The question was which pressure gave Si5Ge3 (Cm) a lattice parameter a of 14.51 Å, within 0.02 Å. It was answered with calculations using SevenNet-l3i5 in SevenNet. The workflow allowed runs at 0, 2, 4, 6 and 8 GPa and at no other settings.

A first calculation was made at 0 GPa. The result was 14.64 Å. At this point the result was too high. It is known that pressure usually shortens the lattice parameters. The search therefore moved to 4 GPa, which gave 14.42 Å.

A linear estimate from the last two runs put the target at about 2.4 GPa, so the next run was made at the nearest available setting, 2 GPa. It gave 14.52 Å. This value was accepted as within the tolerance, which ended the search.

Each run from the steps above appears in the table below, listed in the order of execution.

| pressure (GPa) | a (Å) |
|---|---|
| 0 | 14.64 |
| 4 | 14.42 |
| 2 | 14.52 |